For LaAlO3 (I4/mcm), we look for the strain along [001] under uniaxial stress at which the volume per atom equals 10.900 Å³ within a tolerance of 0.008 Å³. The answer is found by running PET-MAD-S 1.6 calculations in UPET at several settings. Runs can be carried out at -1, 0, +1 and +2 % and at no other settings.

Starting at +1 %, the value obtained is 10.848 Å³.
The value so far was too low, and since stretching a crystal usually gives it more volume, the search moved to +2 %, which gave 10.903 Å³.
This is within the tolerance of the target, so the search ended here after two runs.
If the runs are interpolated, exactly 10.900 Å³ is expected at about +1.95 %.